Target mean nearest-neighbour distance within a group of crystals of space group Pmn2_1

Question: which of 10 crystals of space group Pmn2_1 has a mean nearest-neighbour distance of 2.39 Å, within 0.02 Å? The mean nearest-neighbour distance is calculated with PBE+D3(BJ) in GPAW 26.7.0, one candidate at a time.

The mean atomic mass of each candidate is already known:

| candidate | mean atomic mass (u) |
|---|---|
| AlGaS3 | 38.58 |
| AlGaSe3 | 66.72 |
| WSe2 | 113.93 |
| HfMoTe4 | 130.81 |
| CdHgS2 | 94.28 |
| WMoS4 | 68.01 |
| CuSbCl2F2 | 49.03 |
| TaBiTe4 | 150.05 |
| W2Se3S | 106.11 |
| AlGaO3 | 28.94 |

Trend for crystals of space group Pmn2_1: higher mean atomic mass, mostly larger mean nearest-neighbour distance. Used to guide the search.

Starting with HfMoTe4 gives a mean nearest-neighbour distance of 2.77 Å. This is too high. The next candidate is WMoS4, whose mean atomic mass is lower, at 68.01 u. It gives 2.41 Å. This crystal meets the target. Done.